# Adjusting pressure to reach a set lattice parameter a for ZrTaNb4N6 (C2/m)

Search over the pressure for ZrTaNb4N6 (C2/m), target lattice parameter a 16.214 Å, tolerance 0.006 Å. Method PBEsol, program CP2K. The calculations can be done at 0, 2.5, 5 and 7.5 GPa and at no other settings.

Initial setting 7.5 GPa. Result: 16.130 Å. Value too low at this point. Because pressure usually shortens the lattice parameters, the correction points toward 2.5 GPa. Run at 2.5 GPa: 16.211 Å. The target was 16.214 Å, and this result is within tolerance. Done.